The question here is at which pressure the volume per atom of ScAl4BN6 (P3m1) reaches 10.408 Å³, within 0.010 Å³. It is answered with SevenNet-l3i5 calculations in SevenNet 0.13.0. For this question the available runs cover 0, 1.5, 3 and 4.5 GPa only.

The first run, at 0 GPa, gives 10.571 Å³. So far the result is too high. It is known that pressure lowers the volume per atom, so 1.5 GPa is the natural next step, and it gives 10.487 Å³.

By a linear estimate from the last two runs, the target should lie near 2.9 GPa. Using the closest available setting, 3 GPa, gives 10.406 Å³. This result lies within the tolerance, and the search ends.